Setting the volume per atom of Mn3Zn4Cu (Im-3m) by biaxial strain in the (111) plane

For Mn3Zn4Cu (Im-3m), the biaxial strain in the (111) plane is sought that brings the volume per atom to 13.33 Å³, within 0.03 Å³, using PBE calculations in Quantum ESPRESSO. Only the settings -3, -2, -1 and 0 % can be computed.

Starting at 0 %, the value is 13.56 Å³.

So far the result is too high. Because stretching a crystal usually gives it more volume, the search moves to -2 %. The result there is 13.10 Å³.

Drawing a straight line through the last two points puts the target near -1.0 %. At -1 %, the nearest available setting, the value is 13.32 Å³.

The result lies close enough to 13.33 Å³, within the tolerance, and the search is complete.